This search goes through 11 crystals that contain sulfur to find a formation energy of −0.178 eV/atom within 0.030 eV/atom. The calculations use PET-MAD-S 1.6 in UPET 0.3.1, one candidate at a time.

The candidates and their known mean atomic masses are listed below.

```
candidate          mean atomic mass (u)
Na3SbS4 (I-43m)                      40
In2CuAgS4 (I-4)                      66
Hf2Pt2SeS7 (Cm)                      88
MgZn6HgS8 (P3m1)                     55
Hg5SeS4 (Immm)                      121
Hg2SnPb2S5 (R3m)                    109
Hg3TeS2 (P3m1)                      132
LiVS3 (R3c)                          31
Mg6AlB3S12 (Pm)                      27
Ge2Sn2Se3S (R-3m)                    81
CdPbTeS (R3m)                       120
```

Earlier results for crystals that contain sulfur show that those with a higher mean atomic mass mostly have a higher formation energy. This guides the choice among the candidates.

Starting with Hf2Pt2SeS7, the result is −1.033 eV/atom. The result is below the target. A higher mean atomic mass is chosen next: Hg3TeS2, with 132 u, which gives −0.184 eV/atom. This crystal meets the target within the tolerance. The search is complete.